The share of Nb replaced by Ta that gives NbVN2 (P3m1) a chosen lattice parameter a

For NbVN2 (P3m1), the aim is to locate the share of Nb replaced by Ta at which the lattice parameter a equals 3.059 Å within 0.001 Å. The runs below were done with PBEsol in VASP 6.6.1. Calculations for this entry are available only at 0, 33.3, 66.7 and 100 %.

A first calculation at 33.3 % returns 3.068 Å.

This is too high, and since a single run does not show which way to go, a second one is made at 66.7 %, giving 3.065 Å.

Still short of the target after a step in the right direction, the next run goes on to 100 % and gives 3.060 Å.

The value is close enough to the target of 3.059 Å, which ends the search after three runs.